Which of the films with (010) faces that contain nitrogen has the ionisation energy I want?

My aim was a crystal with an ionisation energy of 3.5 eV, within 0.1 eV, chosen from 13 films with (010) faces that contain nitrogen. I calculated each candidate's ionisation energy in turn with PBEsol in Quantum ESPRESSO 7.5. I started from earlier calculations, which provide the band gap of every candidate, as listed below.

```
candidate           crystal structure                    film  band gap (eV)
B4PN3(010)                         Cm                   4.1 Å          1.564
Sc2AlIn2N5(010)                  Imm2                   4.5 Å          1.006
AlGa2N3(010)                     Imm2                  18.9 Å          2.154
SrSiN2(010)                    P2_1/c                   3.6 Å          1.535
Zr3Si3Br2N6F4(010)                  –  7 Å, Br at the surface          2.769
Na3PN2O6(010)                    Imm2                   5.2 Å          2.409
Al2GaN3(010)                     Imm2                  18.7 Å          2.378
Ga3AlN4(010)                       Cm                   4.7 Å          1.479
Sc3AlN4(010)                     C2/m                   7.7 Å          0.578
ScAlIn2N4(010)                      –  9 Å, Al at the surface          0.811
Al2GaP2N(010)                       –  12 Å, N at the surface          0.744
GaAlN2(010)                        Cm                   6.3 Å          2.326
Sc4AlInN6(010)                   C2/m                  14.1 Å          0.516
```

Earlier results for films with (010) faces that contain nitrogen show that those with a larger band gap mostly have a higher ionisation energy, and I used this to guide my choice.

1. The search opens with B4PN3(010), whose ionisation energy turns out to be 6.2 eV.
2. The result is above the target, so I picked Sc4AlInN6(010), whose band gap is smaller at 0.516 eV. It gives 3.5 eV.

With this, the search is over: this crystal is the one I was after.